At what share of N replaced by As would the density of BN (zinc blende) reach 3.52 g/cm³, within 0.09 g/cm³? Calculations with PBEsol in Quantum ESPRESSO 7.5 were used to find out. Only a fixed set of settings was available for the simulations: 0, 25, 50, 75 and 100 %.

At 25 %, the starting point, the result was 4.32 g/cm³. The value was above the target, but one run gave no direction, so the next was made at 50 %, giving 4.85 g/cm³. Moving away from the target prompted a turn to 0 %, giving 3.51 g/cm³. This result fell within the tolerance, so no further runs were needed. In all, the search took three runs.